The aim here is to identify, among 10 crystals of space group P1, a crystal whose band gap equals 1.12 eV within 0.10 eV. Candidates are calculated one after another with LDA in CP2K.

Earlier calculations provide the volume per atom for every candidate, as given in the following table.

```
candidate       volume per atom (Å³)
Cd2GeSnAs4                     26.02
Al2GaInP4                      21.06
GaAg2BSeS3                     18.45
Al3Ga5Te2Se2S4                 24.86
ScAl6Ga4InN12                  11.18
SbAsP2                         21.26
In10SbAs6P3                    27.37
SiGe3N4O2                      12.83
InAgTeSe                       23.51
SnSeS                          23.11
```

In earlier results for crystals of space group P1, the volume per atom and the band gap mostly move in opposite directions, those with a larger volume per atom having a smaller band gap. This serves as a guide to the choice.

The first calculation, for Cd2GeSnAs4, gives a band gap of 0.00 eV. This result is too low, so a crystal with a smaller volume per atom is taken next: SbAsP2, with a volume per atom of 21.26 Å³. It gives 0.00 eV. Being too low, this value points to a crystal with a smaller volume per atom. GaAg2BSeS3, with 18.45 Å³, is calculated next and gives 1.37 eV. This result is too high, so a crystal with a larger volume per atom is taken next: Al2GaInP4, with a volume per atom of 21.06 Å³. It gives 1.17 eV. This crystal thus satisfies the criterion, and the search ends here.